Using PBEsol in VASP, we calculate the formation energy of 15 crystals of space group Imm2 one at a time until one reaches -2.14 eV/atom, within 0.09 eV/atom. For every candidate, the mean atomic mass is known in advance and is given in the following table.

| candidate | mean atomic mass (u) |
|---|---|
| Na3LiAgBr2Cl3 | 44.99 |
| In3AsPN | 77.39 |
| AlGaIn3P5 | 59.60 |
| MgCdHgTe3 | 120.02 |
| InAgSn | 113.80 |
| Zn3Ag | 76.00 |
| CrCd2Ge2 | 84.42 |
| Sn5Te2Se2S | 103.88 |
| Al5Sb4P | 65.29 |
| HfTaSnO6 | 63.79 |
| In2AuSb3 | 131.98 |
| K4HfCO6 | 36.91 |
| ZnCd2Hg2Se5 | 108.62 |
| GaIn4N5 | 59.90 |
| TiTaNbC3 | 59.63 |

Earlier results for crystals of space group Imm2 show that those with a higher mean atomic mass mostly have a higher formation energy. This trend guides the choice among the candidates.

1. For AlGaIn3P5, the first candidate, the calculated formation energy is -0.30 eV/atom.
2. Being above the target, this result leads us to K4HfCO6, which has a lower mean atomic mass of 36.91 u. The calculation returns -2.08 eV/atom.

The search thus ends with this crystal, which matches the target of -2.14 eV/atom within the tolerance. In total it took two runs.